The goal is a Young's modulus of 119.05 GPa for Al (fcc), within 3.00 GPa. We vary the pressure and calculate with PET-OMAD-S in UPET. Calculations are available only at 0, 3, 6 and 12 GPa.

Run one uses 6 GPa and gives 125.38 GPa.

This is too high. One run does not show which way to go. A second run at 0 GPa gives 96.99 GPa.

Runs at 0 GPa and 6 GPa bracket the target. We try 3 GPa, between them, and obtain 109.74 GPa.

Between the neighbouring settings 3 GPa and 6 GPa, the result passes through the target of 119.05 GPa. Neither setting is within the tolerance. The nearest result is 125.38 GPa at 6 GPa. By linear interpolation, the target would be reached at about 4.8 GPa.

All runs described above are listed below in order.

| pressure (GPa) | Young's modulus (GPa) |
|---|---|
| 6 | 125.38 |
| 0 | 96.99 |
| 3 | 109.74 |